This entry seeks the biaxial strain in the (001) plane at which TaNb3As2P2 (C2) has a mean nearest-neighbour distance of 2.5571 Å. A deviation of 0.0005 Å is accepted. The runs use r2SCAN in VASP. Only the settings 0, +1.5, +3 and +4.5 % are available for runs.

Starting at +4.5 % gives a value of 2.5676 Å. The value so far is too high. It is known that stretching a crystal usually moves its atoms apart. The next setting is chosen on the side this points to. That setting is +3 %. It gives 2.5667 Å. The value moved toward the target without reaching it. The next setting is 0 %. It yields 2.5571 Å. With 2.5571 Å, the run at 0 % lies within the tolerance. The search is complete after three runs.